Runs with optB88-vdW in SIESTA 5.4.2 are made on 9 crystals of three elements, one candidate at a time, to find one with a minimum direct gap of 0.98 eV to within 0.10 eV. The formation energy of each candidate is known from earlier calculations:

```
candidate         structure  formation energy (eV/atom)
MnBiS3                 C2/m                     -0.6490
BaSrF4                 R-3m                     -4.4037
TiC2O6                 C222                     -1.6580
Al3Sb2As              I-4m2                     -0.3568
SnSiO4                P-3m1                     -1.7023
ZnBeS2                 P3m1                     -1.0001
PbICl                  Pnma                     -1.4570
Hf2TiO6                C222                     -3.3907
SrTiO3     cubic perovskite                     -3.6356
```

Previous results suggest that, for crystals of three elements, the minimum direct gap is mostly smaller where the formation energy is higher. Candidates are picked with this in mind.

A first run on SrTiO3 returns a minimum direct gap of 2.22 eV.

As the result is above the target, the next candidate should have a higher formation energy. Hf2TiO6, at -3.3907 eV/atom, comes out at 4.36 eV.

Hf2TiO6 went the wrong way, contrary to the rule of thumb. Clearly formation energy does not settle the matter on its own, and we carry on. As the result is above the target, the next candidate should have a higher formation energy. ZnBeS2, at -1.0001 eV/atom, comes out at 3.28 eV.

Too high. Moving to a higher formation energy, we try Al3Sb2As (-0.3568 eV/atom), which gives 0.96 eV.

This is the crystal we were looking for, so the search stops here.